**Search over pressure for a set volume per atom in ZrAl4C4 (P-3m1)**

Target: a volume per atom of 11.26 Å³ for ZrAl4C4 (P-3m1), within 0.04 Å³. The setting varied is pressure, and each run uses r2SCAN in the unnamed plane-wave code. Only the following settings can be calculated: 0, 4, 8, 12 and 16 GPa.

At 0 GPa, the first result is 11.80 Å³. Current value: too high. As pressure lowers the volume per atom, the search turns to 8 GPa, which returns 11.34 Å³.

Moving on in the same direction to 16 GPa gives 10.95 Å³. The target lies between the results at 8 GPa and 16 GPa, so the next run is at 12 GPa, between them. It gives 11.14 Å³. No available setting gives 11.26 Å³ within the tolerance. The neighbouring settings 8 GPa and 12 GPa bracket it, and 8 GPa is the closer, with 11.34 Å³. On a straight line between them, the target is reached at about 9.6 GPa.